**Finding the biaxial strain in the (001) plane that gives HfTi2SiO8 (C2/m) a target mean nearest-neighbour distance**

The aim was a mean nearest-neighbour distance of 1.8761 Å for HfTi2SiO8 (C2/m), to within 0.0010 Å, by adjusting the biaxial strain in the (001) plane. The calculations used PBE in VASP. The available settings are limited to -2, -1, 0, +1 and +2 %, so the answer has to be taken from among these.

At 0 %, the calculation gives 1.8815 Å. At this point the result is too high. It is known that stretching a crystal usually moves its atoms apart, so the search moves to -1 %. This gives 1.8756 Å.

This meets the target within the tolerance. The search is complete after two runs. If one interpolates between the runs, a value of exactly 1.8761 Å corresponds to about -0.92 %.